Setting biaxial strain in the (010) plane so that SiGeSn2O8 (Cmm2) has the wanted mean nearest-neighbour distance

At which biaxial strain in the (010) plane does the mean nearest-neighbour distance of SiGeSn2O8 (Cmm2) reach 1.915 Å, within 0.002 Å? We answer this with PBE calculations in the unnamed code. The settings available for the runs are -1.5, 0, +1.5 and +3 %, and no others.

We start at 0 % and get 1.890 Å.

The value so far is too low. Since stretching a crystal usually moves its atoms apart, we move to +3 %, which gives 1.914 Å.

The value lies within the tolerance of the target, so no further runs are needed.